The transverse strain of BN (P6_3/mmc) should come to 0.062 %, within 0.010 %. Runs with rVV10 in Quantum ESPRESSO search for the strain along [1-100] under uniaxial stress that gives it. Calculations can be done at -1.5, -0.75, +0.75 and +1.5 % and at no other settings.

At +0.75 %, the first run gives −0.050 %. The value so far is too low. Since a crystal that is stretched in one direction usually shrinks across it, the next run uses −1.5 %, which gives 0.113 %. A straight line through the last two runs reaches the target at about −0.80 %. The nearest available setting, −0.75 %, gives 0.059 %. This is within tolerance of the target, so the search ends.